Calculations with PBE, done in FLEUR, are used to find the strain along [001] under uniaxial stress at which the Fermi velocity of NbAlCoRu (P4mm) comes to 2.711 ×10⁵ m/s, within a tolerance of 0.010 ×10⁵ m/s. Structural relaxation was done beforehand, with PBEsol. For reference, the available settings are -1, 0, +1 and +2 %, and no others.

Starting at 0 %, the calculation gives 2.923 ×10⁵ m/s. This is too high. One run does not show which way to go, so a second run is made at +1 %. It gives 2.830 ×10⁵ m/s. The last two points define a straight line that meets the target at about +2.3 %. At +2 %, the closest available setting, the value is 2.717 ×10⁵ m/s. With this, the target of 2.711 ×10⁵ m/s is reached within the tolerance, and no further runs are needed.